## Crystals of space group I-4m2: selecting by minimum optical phonon frequency

We search 13 crystals of space group I-4m2 for a minimum optical phonon frequency of 163.5 cm⁻¹, within 6.0 cm⁻¹. The calculations use LDA in CP2K. One candidate is done at a time.

From earlier calculations, the bulk modulus is known for every candidate. It is listed below.

| candidate | bulk modulus (GPa) |
|---|---|
| Al2TlP3 | 79 |
| Si2SnC3 | 198 |
| GaIn2Bi2P | 50 |
| GaIn2Sb2P | 56 |
| Al2InP2N | 101 |
| GaIn2As2P | 67 |
| Al2InSb3 | 53 |
| ScBSe3 | 90 |
| Si2PbC3 | 187 |
| Al2InAs2P | 74 |
| In2CuBiSe2 | 55 |
| AlB2AsP2 | 126 |
| GaIn2Sb3 | 49 |

Earlier data on crystals of space group I-4m2 help here. Those with a higher bulk modulus tend to have a higher minimum optical phonon frequency. So the bulk modulus points to the next candidate.

The first candidate is Si2SnC3. Its minimum optical phonon frequency comes out at 199.0 cm⁻¹. The last result is too high. So a crystal with a lower bulk modulus is next: Si2PbC3, with 187 GPa. It gives 165.8 cm⁻¹. The result is within the tolerance. The search ends with this crystal.